Adjusting the strain along [100] under uniaxial stress to set the uniaxial stress of ReMoO6 (P4/mmm)

Calculations at the PBEsol level in the unnamed plane-wave code were used to locate the strain along [100] under uniaxial stress at which ReMoO6 (P4/mmm) attains a uniaxial stress of 5.5 GPa, to within 1.0 GPa. Runs can be carried out only at -2, -1, +1 and +2 %, with no intermediate settings.

A first calculation at -1 % gives a value of -6.5 GPa. So far the value is too low. It is known that more stretching needs more tensile stress, and the search therefore continues with +2 %, for which we obtain 11.2 GPa. According to a linear estimate from the last two runs, the target is reached at about +1.0 %. At +1 %, the closest available setting, we find 5.9 GPa. With this result inside the tolerance, the search stops, having taken three runs in total.

Each of the runs mentioned above appears in the table below, which preserves the order of execution.

```
strain (%)  uniaxial stress (GPa)
-1                           -6.5
2                            11.2
1                             5.9
```